Among 8 crystals that contain molybdenum, which one has a minimum direct gap of 3.82 eV, within 0.10 eV? Calculations with TPSS in VASP check one candidate at a time. The crystal structures were relaxed beforehand with a different method, PBEsol.

The table below gives the known mean atomic mass of each candidate.

```
candidate  structure  mean atomic mass (u)
W2MoO9          Cmmm                    51
K3Mo2ClO7   P6_3/mmc                    35
W2MoO9         P-3m1                    51
MgMoO4      I4_1/amd                    31
K3Mo2BrO7   P6_3/mmc                    39
CrW2MoO12       Imm2                    44
K3Mo2IO7    P6_3/mmc                    42
CdMoSiO6        P312                    37
```

We choose by mean atomic mass. For crystals that contain molybdenum, a higher mean atomic mass has mostly gone with a smaller minimum direct gap.

The calculation for W2MoO9 (P-3m1) comes first. It gives a minimum direct gap of 0.60 eV.

That is too low. So a crystal with a lower mean atomic mass is next: K3Mo2ClO7, with 35 u. It gives 3.51 eV.

A linear estimate from the last two results gives a mean atomic mass of about 33 u. The closest remaining candidate is MgMoO4 (31 u). Its result is 3.80 eV.

This crystal matches the target. The search ends.